This search seeks the biaxial strain in the (010) plane for which the minimum direct gap of HfAl2PbO6 (Imm2) equals 4.770 eV within 0.009 eV. All runs are HSE06@PBE calculations in GPAW. All crystal structures had previously been relaxed using PBE. Only the settings -3, -2, -1 and 0 % are available for calculation.

Run 1 is at 0 % and gives 4.653 eV. At the starting setting, which lies at one end of the range, the value came out too low. All remaining candidates lie on one side of this setting. Of these, -2 % was run next. Its result is 4.771 eV. The deviation from 4.770 eV is within the tolerance. In total, the search took two runs.